The goal is to find the biaxial strain in the (001) plane at which the strain normal to the plane for CrWSi4 (Cmmm) comes to -0.5 %, within 0.1 %. I ran LDA calculations in VASP 6.6.1 at several settings. We can only run at -1.6, -0.8, +0.8 and +1.6 %, which means the closest match among those is the best we can report.

First run: -0.8 %, giving 0.3 %.

The value so far is too high. Since a crystal that is stretched in a plane usually gets thinner across it, the next setting to try is +0.8 %, which gave -0.3 %.

Drawing a straight line through the last two results puts the target at roughly +1.33 %. The closest available setting, +1.6 %, gives -0.6 %.

That sits within the tolerance of the target, so no further runs are needed. Total: three runs.